Selecting one of the films that contain strontium by its ionisation energy

Which of 10 films that contain strontium has an ionisation energy of 6.3 eV, within 0.1 eV? To answer this, I calculated the ionisation energy of one candidate after another with r2SCAN in the unnamed plane-wave code.

Earlier calculations provide the mean nearest-neighbour distance for each candidate, as listed in the following table.

| candidate | crystal structure | film | mean nearest-neighbour distance (Å) |
|---|---|---|---|
| SrMg2As2(10-11) | P-3m1 | 6.8 Å | 2.7235 |
| Sr3SiO(001) | Pnma | 10.6 Å | 2.6361 |
| SrTiO3(100) | I4/mcm | 8.3 Å | 1.9973 |
| SrZnO2(010) | Pnma | 6.6 Å | 2.0456 |
| Sr2MgSb2(100) | Cmc2_1 | 4.7 Å | 2.9512 |
| SrF2(110) | fluorite | 6.1 Å | 2.4448 |
| BaSrZn2S2O2(010) | Amm2 | 7.7 Å | 2.1978 |
| SrCu2SiS4(100) | I-42m | 6.1 Å | 2.2928 |
| SrBi2O6(11-20) | P-31m | 5.6 Å | 2.0767 |
| Sr2TiSnO6(100) | I4/m | 11.3 Å | 2.0467 |

Among films that contain strontium, a larger mean nearest-neighbour distance has mostly gone with a lower ionisation energy in earlier results, and I chose candidates accordingly. The first candidate is SrMg2As2(10-11), whose ionisation energy comes out as 4.0 eV. The value is below the target. Moving to a smaller mean nearest-neighbour distance, I calculated BaSrZn2S2O2(010), whose mean nearest-neighbour distance is 2.1978 Å, and found 4.8 eV. Since the result falls short of the target, the next candidate has a smaller mean nearest-neighbour distance. I took SrTiO3(100) (1.9973 Å) and obtained 6.4 eV. With this result, the crystal meets the target value 6.3 eV, and no further candidates were needed.